The aim is to find the isotropic strain at which BAs (zinc blende) has a pressure of 4.18 GPa, within 0.50 GPa. The runs were made with r2SCAN in the unnamed plane-wave code. For this question the available settings are -3, -2, -1.5 and -1 %. No other values can be computed.

Starting at -2 %, the calculation gives 9.65 GPa. Here the value is too high, and compressing the lattice raises the pressure. This points to -1.5 % as the next setting, which yields 7.00 GPa.

A linear estimate from the last two results places the target near -0.97 %, so the next run is at -1 %, the closest setting. It gives 4.52 GPa. This meets the target of 4.18 GPa within the tolerance, and no further runs are needed.